### Target density: a search through crystals of space group Pn-3m

Calculations with LDA in CP2K were run on 9 crystals of space group Pn-3m, one at a time, to find one whose density reached 10.5 g/cm³ within 0.2 g/cm³.

The table gives the known mean atomic mass of every candidate.

```
candidate  mean atomic mass (u)
Hg3Bi2                    203.9
Mg3Sb2                     63.3
Zn3Sb2                     87.9
Mg3As2                     44.6
Mg3Bi2                     98.2
Sn3Bi2                    154.8
Ag2O                       77.2
Mg3P2                      27.0
Zn3P2                      51.6
```

Among crystals of space group Pn-3m, a higher mean atomic mass had mostly gone with a higher density in earlier results. The search was steered by this. The search began with Mg3As2. Result: 3.2 g/cm³. Since the value was too low, the next candidate needed a higher mean atomic mass. Hg3Bi2, at 203.9 u, was run and gave 10.4 g/cm³. Its result lay within the tolerance, so this was the crystal looked for. The search ended after two runs.